The maximum zone-centre phonon frequency without LO shift of 8 crystals of space group I-42d is to be calculated with r2SCAN+D3(BJ) in the unnamed plane-wave code, one candidate at a time, until one meets 297 cm⁻¹ within 30 cm⁻¹.

For each candidate, the mean nearest-neighbour distance has already been calculated, and these values are collected in the following table.

| candidate | mean nearest-neighbour distance (Å) |
|---|---|
| CuPN2 | 1.7532 |
| SiSe2 | 2.2833 |
| SiO2 | 1.6124 |
| GeSe2 | 2.3661 |
| SiS2 | 2.1331 |
| CuBS2 | 2.0176 |
| CuBSe2 | 2.1517 |
| GaCuSe2 | 2.3999 |

Previous results for crystals of space group I-42d suggest that their maximum zone-centre phonon frequency without LO shift mostly falls as the mean nearest-neighbour distance rises, being lower where the mean nearest-neighbour distance is larger. This relation guided which candidates were tried.

The first calculation, for GaCuSe2, yields 251 cm⁻¹. To raise the result, we choose a crystal with a smaller mean nearest-neighbour distance, GeSe2 at 2.3661 Å, which gives 297 cm⁻¹. Its value matches the target of 297 cm⁻¹ within the tolerance, so this crystal is the one the search was looking for.